Question: at which pressure does the mean nearest-neighbour distance of LiScF4 (R-3m) reach 2.0579 Å, within 0.0030 Å? Answered by calculations with PBEsol in SIESTA. The admissible settings are 0, 2.5, 5 and 7.5 GPa, and no others.

First result, at 5 GPa, is 2.0665 Å. The value so far is too high. Since pressure usually brings the atoms closer together, the next setting is 7.5 GPa, on the side this indicates. It gives 2.0529 Å. No setting meets the target. The neighbouring settings 5 GPa and 7.5 GPa give results on either side of 2.0579 Å, but neither lies within the tolerance. The closer is 7.5 GPa, with 2.0529 Å. Linear interpolation between the two results reaches the target at about 6.6 GPa.